Determination of the biaxial strain in the (001) plane that yields a target mean nearest-neighbour distance in TaRu (P4/mmm)

We determine the biaxial strain in the (001) plane at which the mean nearest-neighbour distance of TaRu (P4/mmm) reaches 2.7627 Å to within 0.0008 Å, using PBE calculations performed with ABINIT. The set of settings at which runs were possible comprises -2, -1, 0, +1 and +2 % and no others.

The first run, at 0 %, gives 2.7570 Å. The value obtained so far is too low. Since stretching a crystal usually moves its atoms apart, the next run used +2 %, which gave 2.7658 Å.

A linear estimate from the last two runs gives about +1.3 %. The nearest setting that can be used is +1 %, yielding 2.7623 Å. The value thus meets the target of 2.7627 Å within the stated tolerance, and the search ends here after three runs.